Using UPET 0.3.1 with PET-OMAD-S, we search for the share of Zr replaced by Al at which the mean nearest-neighbour distance of ZrB2 (P6/mmm) equals 2.0566 Å to within 0.0060 Å. The settings open to us are limited to 0, 33.3, 66.7 and 100 %, so only these can be considered.

At 33.3 %, the first calculation yields 2.0007 Å. The result falls short of the target, and we do not yet know which way to go. So we try 100 %, where the value is 1.9457 Å. Since the last change went in the wrong direction, we turn to 0 %, on the opposite side. The result is 2.0573 Å. The result is within the tolerance of the target value, so no further runs are needed. In total the search took three runs.